Which of these 13 crystals of the CsCl type reaches a volume per atom of 14.331 Å³, within 0.100 Å³? We find out by running mBEEF in VASP 6.6.1 on one candidate after another.

The mean atomic mass is already known for every candidate, as listed below.

```
candidate  mean atomic mass (u)
VRe                       118.6
CoNi                       58.8
VCr                        51.5
PtRu                      148.1
VRu                        76.0
VMo                        73.4
FeCo                       57.4
AlRu                       64.0
AlNi                       42.8
CuPt                      129.3
AgRu                      104.5
AlPt                      111.0
AgPt                      151.5
```

Earlier results for crystals of the CsCl type show that those with a higher mean atomic mass mostly have a larger volume per atom. We use this to guide the choice. We begin with CuPt, which gives 12.983 Å³. Since the result is below the target, we pick AgPt, with a higher mean atomic mass of 151.5 u. Result: 15.868 Å³. By a linear estimate, the target should sit at a mean atomic mass near 139.7 u. So we try PtRu, whose mean atomic mass of 148.1 u is closest, and obtain 14.293 Å³. This crystal meets the target, and we stop after three runs.